**Screening crystals that contain nitrogen for a target band gap**

Here the question is which crystal among 13 crystals that contain nitrogen reaches a band gap of 3.5 eV, within 0.1 eV. We calculate the band gap candidate by candidate with B3LYP in VASP. All calculations start from structures that were relaxed with PBEsol in a previous step. To guide the choice, the table below lists the mean atomic mass of each candidate, which is already known.

| candidate | structure | mean atomic mass (u) |
|---|---|---|
| HfSi4GeN8 | F-43m | 34.0 |
| ScAl3In2N6 | P31m | 36.6 |
| ScGa2InN4 | P-42m | 44.4 |
| YScInN3 | P3m1 | 48.5 |
| YInN2 | R-3m | 57.9 |
| NaLiN2O6 | R-3 | 15.4 |
| GaIn3N4 | P-4m2 | 58.8 |
| Sc5Al3N8 | Cmm2 | 26.1 |
| Sr3InN3 | P6_3/m | 60.0 |
| Si2GeN4 | Pm | 26.4 |
| Ge5SnN8 | Pm | 42.4 |
| Sc5Al2InN8 | Cmm2 | 31.6 |
| Si2GeN4 | Cc | 26.4 |

For crystals that contain nitrogen, earlier results suggest that a higher mean atomic mass mostly goes with a smaller band gap. This trend helps us decide which candidate to try next.

We begin the search with YInN2, obtaining a band gap of 3.2 eV. Too low. A crystal with a lower mean atomic mass should bring us closer, so we try YScInN3 with 48.5 u, which gives 2.7 eV. Contrary to the rule of thumb, YScInN3 takes us further from the target. Clearly the mean atomic mass does not decide everything, and the search goes on. Since we are below the target, the next candidate should have a lower mean atomic mass. We choose Ge5SnN8, whose mean atomic mass is 42.4 u, and get 3.4 eV. This crystal is therefore the one we were looking for, and the search ends here.